## Search over thickness of a hydrogen-capped film with (110) faces for a prescribed minimum direct gap of Si (diamond)

At which thickness of a hydrogen-capped film with (110) faces does the minimum direct gap of Si (diamond) come to 1.53 eV within 0.03 eV? This was determined from a series of vdW-DF-cx calculations performed with SIESTA. Runs are available at 5.8, 7.7, 9.6 and 11.5 Å and at no other settings.

The first run, at 7.7 Å, gives 1.22 eV.

The value is too low. A further run at 9.6 Å was needed to determine the direction of the trend, and gives 1.06 eV.

This moves away from the target. Going in the opposite direction to 5.8 Å yields 1.52 eV.

As this falls within the tolerance, the search stops, having taken three runs in total.

The runs discussed in this section are tabulated below in order of execution.

```
thickness (Å),minimum direct gap (eV)
7.7,1.22
9.6,1.06
5.8,1.52
```